We determine the biaxial strain in the (001) plane for which the minimum direct gap of BaSnO3 (cubic perovskite) comes to 1.57 eV, within 0.02 eV, by a sequence of calculations with LDA (VWN) in FLEUR. Structural relaxation preceded the calculations and was carried out with PBEsol. At settings other than -3, -2, -1 and 0 %, no runs could be done.

The calculation at 0 % serves as a starting point and gives 1.24 eV.

The value from the first run is too low, and that run used the extreme setting. Accordingly, the search continues on the one remaining side with −2 %, which gives 1.57 eV. This result is close enough to the target of 1.57 eV, so the search stops here, after two runs in total.